The task: find the pressure that gives Ti3Al2Mo3C4 (P3m1) a mean nearest-neighbour distance of 2.1933 Å, within 0.0010 Å. We use r2SCAN in VASP 6.6.1. The available runs use 0, 2.5, 5, 7.5 and 10 GPa, and nothing lies in between.

A first run at 5 GPa returns 2.2058 Å. The current result is too high. Since pressure usually brings the atoms closer together, the next run moves to 10 GPa, which gives 2.1932 Å. With this value inside the tolerance, no further run is needed.